## Finding the strain along [110] under uniaxial stress at which ZnPtTeSe (P4/mmm) reaches a target uniaxial stress

The question here is at which strain along [110] under uniaxial stress the uniaxial stress of ZnPtTeSe (P4/mmm) reaches 2.053 GPa, within 0.400 GPa. Calculations with PET-MAD-S 1.6 in UPET are used to answer it. Only the settings -2.4, -1.2, +1.2 and +2.4 % were available for the runs.

First, −1.2 % is tried, giving −2.161 GPa. It is known that more stretching needs more tensile stress. With the present value too low, the next run therefore uses +2.4 %, which yields 3.510 GPa.

A straight line through the last two runs reaches the target at about +1.5 %. The nearest available setting is +1.2 %, and it gives 1.876 GPa. This is within the tolerance, so the search ends here.